# Matching a wanted elastic constant C12 within a set of crystals that contain nitrogen

The target is an elastic constant C12 of 48 GPa, within 7 GPa. There are 11 crystals that contain nitrogen to choose from. Each is calculated in turn with PET-OMat-S in UPET. The volume per atom of every candidate is known from earlier calculations. We list them below.

| candidate | structure | volume per atom (Å³) |
|---|---|---|
| Sc4AlN5 | I4/m | 11.00 |
| Y2AlN3 | I4/mmm | 13.18 |
| ZrMo2N3 | P6_322 | 10.81 |
| HfTaAlN3 | P3m1 | 10.39 |
| Ti2MoCN2 | I4mm | 10.00 |
| Al2In5Sb2N5 | R3m | 18.84 |
| ZnSiN2 | R3m | 10.76 |
| Y3Sc3InN7 | R3m | 13.09 |
| Zr2Nb3C2N3 | R3m | 11.69 |
| KCuWN2 | P-4m2 | 17.00 |
| WN | WC type | 10.36 |

For crystals that contain nitrogen, earlier results link the volume per atom and the elastic constant C12. A larger volume per atom mostly means a lower elastic constant C12. The choice of candidates follows this rule. The search begins with WN. Its elastic constant C12 is 232 GPa. Since the value is too high, we move to a larger volume per atom. The candidate is Al2In5Sb2N5 (18.84 Å³), which gives 53 GPa. This crystal is the one we looked for. The search ends here.